# Solution: tuning the band gap of ScAl2InN4 (Pm) through the biaxial strain in the (100) plane

Question: for which biaxial strain in the (100) plane is the band gap of ScAl2InN4 (Pm) equal to 2.062 eV, within 0.010 eV? I settle it with calculations at the PBE level in ABINIT 10.8.3. Before these calculations, I relaxed the crystal structures with PBEsol. I can only carry out calculations at 0, +0.5, +1 and +1.5 % and at no other setting.

A first run at 0 % yields 2.269 eV. Starting from the extreme setting gave a value that is too high, so I move inward to +0.5 %. The result is 2.207 eV. A linear estimate from the last two runs puts the target at about +1.67 %. I use the nearest setting, +1.5 %, and obtain 2.068 eV. With this I have met the target of 2.062 eV after three runs.